At which pressure does the minimum direct gap of H8C14N (C2/c) reach 2.53 eV, within 0.02 eV? RS-DDH calculations in VASP answer this. Structures used here come from an earlier relaxation with rVV10. The answer is limited to the computed settings, which are 0, 1.5, 3, 4.5 and 6 GPa.

Starting at 0 GPa, the run gives 2.96 eV.
Because the first run, at the end of the range, gave too high a value, all remaining candidates lie on one side. The next is 1.5 GPa, with a result of 2.81 eV.
A straight line through the last two runs reaches the target at about 4.3 GPa. The nearest available setting, 4.5 GPa, gives 2.59 eV.
The last two results, joined by a straight line, point to about 5.3 GPa. At 6 GPa, the nearest setting, the result is 2.53 eV.
The result meets the target of 2.53 eV within the tolerance. The search is complete.

The table that follows lists each run described above, in order.

```
pressure (GPa)  minimum direct gap (eV)
0                                  2.96
1.5                                2.81
4.5                                2.59
6                                  2.53
```